Goal: a density of states near the Fermi level of 0.100 states/eV per atom for SiGe5C2 (R3m), within 0.005 states/eV per atom, by adjusting the biaxial strain in the (0001) plane. All runs use PBEsol in VASP 6.6.1. The available settings are -2, -1, 0, +1 and +2 %. I cannot run the calculation at any other value.

The run at 0 % comes first and gives 0.116 states/eV per atom. Since the result is too high and one point does not show the direction, I add a run at +1 %. It yields 0.097 states/eV per atom. That is within the tolerance, so the search stops here. Exactly 0.100 states/eV per atom would lie at about +0.84 %, interpolated between the runs.